Finding which of the crystals that contain indium reach a wanted transverse speed of sound

Among 10 crystals that contain indium, a crystal with a transverse speed of sound of 3.892 km/s is sought, with a tolerance of 0.090 km/s. Each candidate is calculated in turn, using PET-OMAD-S+D3(BJ) in UPET. The candidates are listed below together with their volume per atom. Each value is taken from earlier calculations.

| candidate | structure | volume per atom (Å³) |
|---|---|---|
| GaInAs2 | Pmm2 | 24.59 |
| Ga4In4AsP7 | Pm | 22.30 |
| Ga2In2SbAsP2 | Cm | 24.59 |
| In6Sb2AsP3 | P31m | 27.80 |
| ScGa2In3P6 | Cm | 22.94 |
| GaIn2Sb2As | Imm2 | 29.22 |
| ScAl4InN6 | Cm | 11.55 |
| AlGaInN3 | P2_1 | 12.03 |
| Al3GaInAs5 | Pm | 23.15 |
| Sc3Al3In2N8 | Cm | 10.44 |

Earlier results for crystals that contain indium show that those with a larger volume per atom mostly have a lower transverse speed of sound. This guides the choice of candidates.

The first candidate, In6Sb2AsP3, gives 2.036 km/s. A result that is too low calls for a smaller volume per atom. The candidate AlGaInN3 has 12.03 Å³. It yields 3.845 km/s. The result meets the target of 3.892 km/s within the tolerance. This crystal is the one sought, and the search ends after two runs.